**Screening of films that contain sulfur for a target electron affinity**

Among 11 films that contain sulfur, one with an electron affinity of 4.4 eV, within 0.1 eV, is to be found. Candidates are calculated one at a time with r2SCAN in GPAW 26.7.0. Values of band gap from earlier calculations are given for each candidate in the table below.

```
candidate      crystal structure    film  band gap (eV)
ZnS(001)                P4_2/mnm   7.6 Å           3.14
BaTeS2(100)              P-42_1m   3.6 Å           1.23
Cd3SeS2(010)                Imm2  12.6 Å           1.65
Zn3Se2S(100)              Cmc2_1  11.7 Å           2.65
BaZrS3(100)                 Pnma  14.2 Å           1.52
BeS(10-10)              wurtzite   8.9 Å           4.04
HfTiS4(010)                 Cmmm  16.8 Å           0.36
CdS(10-10)              wurtzite  14.3 Å           1.75
BPS4(100)                    I-4   7.9 Å           2.25
Zn2CdS3(100)              Cmc2_1  17.8 Å           2.54
ZnPbS2(11-20)                R3m   3.9 Å           2.26
```

The choice was guided by earlier results for films that contain sulfur: where the band gap is larger, the electron affinity is mostly smaller.

The first candidate is HfTiS4(010), with an electron affinity of 6.1 eV. Above target, so the next candidate has a larger band gap: BPS4(100) at 2.25 eV, giving 3.5 eV. From a straight line through the two latest results, a band gap of about 1.60 eV is expected to meet the target. Cd3SeS2(010), with 1.65 eV, is nearest among the remaining ones. Result: 4.4 eV. This crystal is the one sought, and the search ends.